Screening crystals that contain silver for a prescribed maximum zone-centre phonon frequency without LO shift

This search goes through 14 crystals that contain silver to find a maximum zone-centre phonon frequency without LO shift of 156.9 cm⁻¹ within 20.0 cm⁻¹. The calculations use LDA in SIESTA 5.4.2, one candidate at a time. We list the mean nearest-neighbour distance of the candidates in the table below. The values are taken from earlier calculations.

| candidate | structure | mean nearest-neighbour distance (Å) |
|---|---|---|
| AgSn | I4_1/amd | 3.016 |
| MgAgHBr2 | Pmmm | 2.409 |
| AgSnB | P6_3/mmc | 2.474 |
| AlCd2AgSe4 | I-42m | 2.476 |
| GaAg2BiO4 | P-3m1 | 2.080 |
| AgBiPI | R3m | 2.777 |
| InAgO2 | R-3m | 2.078 |
| Ag3Au2 | R-3m | 2.836 |
| LiAl2AgSe4 | I-4 | 2.429 |
| AgPt3 | Cu3Au type | 2.767 |
| Ag3Sb | Pmm2 | 2.863 |
| In3AgAs2Se2 | P-4m2 | 2.606 |
| AgO | P4_2/mmc | 2.101 |
| Al2CuAg | P2/m | 2.645 |

For crystals that contain silver, earlier results link the mean nearest-neighbour distance to the maximum zone-centre phonon frequency without LO shift. Those with a larger mean nearest-neighbour distance mostly have a lower maximum zone-centre phonon frequency without LO shift. The search makes use of this trend.

1. For Al2CuAg, the first candidate, the maximum zone-centre phonon frequency without LO shift is 361.4 cm⁻¹.
2. The result is above the target. A larger mean nearest-neighbour distance is chosen next: AgBiPI, with 2.777 Å, which gives 252.7 cm⁻¹.
3. A linear estimate gives a mean nearest-neighbour distance of about 2.893 Å. Among the remaining candidates, Ag3Sb comes closest at 2.863 Å. It gives 174.0 cm⁻¹.

The crystal therefore meets the target. No further candidates were examined.